Among 10 crystals of space group Cm, one is sought whose effective hole mass is 0.279 mₑ within 0.007 mₑ. Calculations with PBEsol+D3(BJ) in GPAW 26.7.0 are run on one candidate after another. Before the calculations, each structure was relaxed with r2SCAN.

For reference, the table below gives the band gap of the candidates, taken from earlier calculations.

```
candidate   band gap (eV)
Ga3InSbP3             0.4
Al3In3As5P            0.7
AlInP2                1.5
AlInAsP               1.0
AlGa2In3P6            0.9
AlGa2As2P             1.3
Ga3InAsP3             0.9
Al3In3AsP5            1.4
AlGa2P3               1.4
AlInAs2               0.6
```

Among crystals of space group Cm, a larger band gap has mostly gone with a larger effective hole mass in earlier results. That guides the choice here.

We start with Ga3InAsP3 and get 0.155 mₑ.

The value falls short, so we pick AlInP2, with a larger band gap of 1.5 eV. Its result is 0.311 mₑ.

The result is too high. We move to AlGa2As2P, whose band gap is smaller at 1.3 eV, and get 0.198 mₑ.

That is below the target. A crystal with a larger band gap should help, so Al3In3AsP5 (1.4 eV) is next, giving 0.278 mₑ.

That fits the target of 0.279 mₑ. The crystal is found after four runs.